# Crystals of space group Pmn2_1: locating a crystal by its minimum direct gap

Target: minimum direct gap equal to 0.514 eV within 0.100 eV, among 10 crystals of space group Pmn2_1. Method PBE+D3(BJ), code VASP, one candidate per run.

For reference, here is the formation energy of every candidate, taken from earlier calculations:

```
candidate  formation energy (eV/atom)
Bi2IClO2                       -1.170
W2SeS3                         -0.845
Bi2Se2ICl                      -0.636
WMoTeS3                        -0.753
AlHO2                          -2.358
CdSe5                           0.063
Sb4Te3Se3                      -0.165
Sn2SeS3                        -0.483
BiSbS2I2                       -0.591
GaAlN2                         -1.029
```

For crystals of space group Pmn2_1, previous results show a trend: higher formation energy, mostly smaller minimum direct gap. The choice of candidates follows it.

First candidate: Bi2Se2ICl, with a minimum direct gap of 1.605 eV.

Since the value is too high, a higher formation energy is needed. Sb4Te3Se3, with -0.165 eV/atom, gives 0.444 eV.

Within tolerance: Sb4Te3Se3 gives 0.444 eV. Total: two runs.